**The share of Ge replaced by Si at which SrGaGeH (P3m1) reaches a given lattice parameter c**

To find the share of Ge replaced by Si at which SrGaGeH (P3m1) has a lattice parameter c of 4.8775 Å (within 0.0010 Å), calculations were run with PBEsol using GPAW. The data set contains runs for 0, 33.3, 66.7 and 100 %, and for no other settings.

At 100 %, the first calculation gives 4.8527 Å. The search started at one end of the available settings. That first value is too low, so the remaining candidates all lie on one side, and 33.3 % comes next. Its result is 4.8700 Å.

Following a straight line through the two most recent runs, the target would be met at roughly 4 %. At 0 %, the nearest setting, the result is 4.8779 Å. This is within the tolerance, and the search ends after three runs.